For CdSiN2 (R3m), we search for the biaxial strain in the (0001) plane that gives a mean nearest-neighbour distance of 1.833 Å, within 0.001 Å, using r2SCAN as implemented in VASP 6.6.1. We compute this quantity only at -1, -0.5, 0, +0.5 and +1 %.

The search begins at 0 %, which yields 1.830 Å.
So far the value is too low. The known trend that stretching a crystal usually moves its atoms apart points toward +1 %, and the run there produces 1.835 Å.
A straight line through the last two runs reaches the target at about +0.60 %. The nearest available setting, +0.5 %, gives 1.832 Å.
This result lies within the tolerance, and the search ends.